The task is to find, among 8 crystals that contain aluminium, one with a volume per atom of 10.31 Å³ ± 0.60 Å³. Candidates are calculated one by one with PBE in the unnamed plane-wave code. Known beforehand is the mean atomic mass of every candidate:

```
candidate	mean atomic mass (u)
ZrAl2N3 (P6_3/mmc)	31.20
RbAl2 (P6_3/mmc)	46.48
ScAl3 (I4/mmm)	31.48
AlGa5N6 (P4/mmm)	38.30
ScAl3As4 (P3m1)	53.20
Al3As (I4/mmm)	38.97
AlIn (P6/mmm)	70.90
Al4B3Sb (P-3m1)	32.76
```

The candidates are crystals that contain aluminium. In earlier results for such crystals, a higher mean atomic mass mostly went with a larger volume per atom. This rule guides the search.

The search starts with Al4B3Sb, whose volume per atom is 13.99 Å³. The result lies above the target. Next is ZrAl2N3, with a lower mean atomic mass of 31.20 u. It gives 10.10 Å³. Its value meets the target of 10.31 Å³. This is the crystal that was looked for.